Mg2SiSnAs4 (I-4): biaxial strain in the (100) plane required for a given volume per atom

The biaxial strain in the (100) plane is sought at which the volume per atom of Mg2SiSnAs4 (I-4) comes to 25.652 Å³, within 0.050 Å³. The volume per atom is calculated with HSE06 in VASP 6.6.1. Restriction: the setting is limited to -2, -1, 0, +1 and +2 %.

First run, at 0 %: 25.379 Å³. Result so far: too low. Known relation: stretching a crystal usually gives it more volume. Next setting accordingly: +1 %. Value: 25.617 Å³. 25.617 Å³ at +1 % is within the tolerance. Search finished after two runs.